At which biaxial strain in the (110) plane does the density of InP (zinc blende) come to 4.756 g/cm³, within 0.010 g/cm³? This was determined from r2SCAN calculations in the unnamed code. Only the settings -2, -1, 0, +1 and +2 % are accessible in the present set of runs.

We started at 0 %, which gives 4.699 g/cm³. At this stage the result was too low. It is known that stretching a crystal usually lowers its density, so -2 % was chosen next, giving 4.821 g/cm³. Linear estimation from the last two results places the target near -0.9 %, so we ran -1 %, which yields 4.760 g/cm³. The result agrees with the target of 4.756 g/cm³ within the tolerance, so the search stopped here.